The aim is to find the biaxial strain in the (001) plane for which CuPb2TeO6 (I4/m) has an effective electron mass of 1.69 mₑ, with a tolerance of 0.01 mₑ. Each run is a calculation with PBE+U in VASP 6.6.1. The crystal structures were relaxed beforehand with a different method, r2SCAN. Keep in mind that runs exist for -1, 0, +1 and +2 % only.

We start at 0 %, which gives 1.61 mₑ.

This value is too low. With only one run we cannot tell in which direction to move, so we try -1 % next and get 1.69 mₑ.

That is close enough to the target of 1.69 mₑ, and the search ends after two runs.